This example asks at which thickness of a hydrogen-capped film with (10-10) faces the minimum direct gap of SiGe3 (P6_3mc) equals 2.363 eV, to within 0.060 eV. We answer it by calculations in GPAW 26.7.0 with HSE06@PBE. These calculations start from structures that had been relaxed with PBE, not with the method used for the values themselves. Calculations are available only at the following settings: 3.5, 7, 10.4 and 13.9 Å.

The search begins at 7 Å, where the result is 1.730 eV.

This is too low, and a single run does not show which way to go. So a second run is made at 10.4 Å. It gives 1.443 eV.

The direction was wrong, so we go the other way, to 3.5 Å. The result is 2.370 eV.

This is within the tolerance of the target, so the search ends here.